The mean nearest-neighbour distance of Sn2SeS (Amm2) as a function of biaxial strain in the (001) plane

The task is to find the biaxial strain in the (001) plane at which Sn2SeS (Amm2) has a mean nearest-neighbour distance of 2.679 Å, to within 0.001 Å. The calculations use rev-vdW-DF2 in VASP 6.6.1. The calculations can be set up for the following settings and no others: -1.5, -1, -0.5 and 0 %.

Starting at -0.5 % gives 2.675 Å.

Too low, but a single point does not tell the direction. The second run, at -1 %, gives 2.679 Å.

This falls within the tolerance. The search is complete after two runs.